Among 12 crystals of space group P-4m2 that contain nickel, the aim was to find one with a maximum zone-centre phonon frequency without LO shift of 496 cm⁻¹ within 10 cm⁻¹. The maximum zone-centre phonon frequency without LO shift was calculated for one candidate at a time with SevenNet-0 in SevenNet 0.13.0.

Known values of the mean atomic mass for all candidates were as follows.

| candidate | mean atomic mass (u) |
|---|---|
| MnFeNi3Pd3 | 76 |
| Fe2Co3Ni3 | 58 |
| FeCo3Ni3Pd | 64 |
| Ni2CuAg3Sn2 | 93 |
| NiPd2IrGe2 | 102 |
| Ti2Al2NiCu2Pt | 66 |
| Al2Co2NiAg | 56 |
| TiAl2Co2Ni | 46 |
| MnFeCo3Ni3 | 58 |
| Fe3Co2Ni7 | 58 |
| FeNi3Pd3Pt | 93 |
| La2ZnNiSb4 | 111 |

Among crystals of space group P-4m2 that contain nickel, earlier results showed that the maximum zone-centre phonon frequency without LO shift was mostly lower where the mean atomic mass was higher, and candidates were chosen accordingly. The search began with FeNi3Pd3Pt, which gave 211 cm⁻¹. As the last result was too low, the search moved to a lower mean atomic mass and took TiAl2Co2Ni (46 u), giving 493 cm⁻¹. This matched the target of 496 cm⁻¹ within the tolerance, so this crystal was the one being looked for.